# Searching films with (10-10) faces for a target electron affinity

Using r2SCAN in VASP 6.6.1, we go through 9 films with (10-10) faces one by one, looking for an electron affinity of 4.466 eV within 0.040 eV. For the structures, we relied on a prior relaxation with PBE. Earlier calculations give the band gap of each candidate, listed below.

```
candidate        crystal structure                     film  band gap (eV)
MgS(10-10)                  P6_3mc                   10.5 Å            0.8
InAs(10-10)               wurtzite                   15.1 Å            0.6
SiC(10-10)                wurtzite          5.4 Å, H-capped            3.9
KAlMo2O8(10-10)              P-3m1                    9.7 Å            0.7
Si5PbC6(10-10)                P31m                   14.4 Å            1.8
CdS(10-10)                wurtzite                   14.6 Å            1.7
ZnS(10-10)                       –   13 Å, S at the surface            2.7
Zn3TeSe2(10-10)                  –  10 Å, Te at the surface            1.5
ZnO(10-10)                wurtzite                    5.7 Å            1.7
```

Earlier results for films with (10-10) faces show that those with a larger band gap mostly have a smaller electron affinity, which helps choose where to look next.

The first candidate is ZnO(10-10), and its electron affinity comes out as 4.394 eV. Too low a value calls for a smaller band gap. The candidate Zn3TeSe2(10-10), with 1.5 eV, is calculated next and gives 3.641 eV. The result for Zn3TeSe2(10-10) moved away from the target, against the rule of thumb, so the band gap is clearly not all that counts. We carry on with the search. To bring the value up, MgS(10-10) is taken next, with a smaller band gap of 0.8 eV. It gives 3.717 eV. That is too low, so a crystal with a smaller band gap is next: InAs(10-10), whose band gap is 0.6 eV. It gives 4.487 eV. This crystal meets the requirement, which finishes the search after four runs.